## Finding the share of O replaced by N that gives In2Si2O7 (C2/m) a target lattice parameter a

Which share of O replaced by N gives In2Si2O7 (C2/m) a lattice parameter a of 6.63 Å, to within 0.01 Å? Runs with PBEsol in VASP 6.6.1 settle the question. You can run the calculation only at 0, 4.76, 7.14 and 14.29 %.

A first calculation at 14.29 % gives 6.67 Å.

The first value is too high, and the setting behind it already lies at the edge of the range. The remaining candidates all lie on one side, and 4.76 % comes next. It yields 6.65 Å.

The result approaches the target without reaching it, so 0 % comes next and gives 6.63 Å.

This lies within the tolerance, so the search stops.